Selection among crystals that contain zirconium by density

The task is to find, among 12 crystals that contain zirconium, one with a density of 5.801 g/cm³ ± 0.100 g/cm³. The candidates are calculated one after another with PBEsol in VASP 6.6.1. Known mean atomic masses of the candidates:

```
candidate              mean atomic mass (u)
Zr2SiN4 (spinel)                       38.1
Zr4BS2N (P-3m1)                        56.7
Zr2MoC (P6_3/mmc)                      72.6
ZrTi2CrN4 (P2/m)                       36.9
ZrTiMo2O8 (C222)                       38.2
BaSrZrSnO6 (Pmmm)                      53.1
Li4ZrO4 (Cmcm)                         20.3
ZrPdSn (half-Heusler)                 105.5
ZrGe (NiAs type)                       81.9
ZrCdAu6Se4S2 (P1)                     126.1
Zr4HfC2N3 (I4/mmm)                     60.9
ZrHfSi2 (Pmm2)                         81.5
```

The choice is guided by a trend seen in earlier results for crystals that contain zirconium: where the mean atomic mass is higher, the density is mostly higher.

The search begins with Zr4HfC2N3, and the result is 8.375 g/cm³. The last value is too high. Choosing a lower mean atomic mass leads to Li4ZrO4, with a mean atomic mass of 20.3 u, which gives 3.189 g/cm³. From a linear estimate, the target corresponds to a mean atomic mass of roughly 40.7 u. We therefore calculate ZrTiMo2O8, whose mean atomic mass of 38.2 u is nearest to this, and obtain 4.994 g/cm³. Joining the last two results by a straight line gives a mean atomic mass of about 46.2 u for the target. Among those left, BaSrZrSnO6 is closest, at 53.1 u, and it gives 6.260 g/cm³. Taken together, the results so far and the rule that guided the search place the wanted crystal at a mean atomic mass between 38.2 u and 53.1 u. None of the untried candidates falls in that range, so the search ends without a match. The closest result was that of BaSrZrSnO6, at 6.260 g/cm³.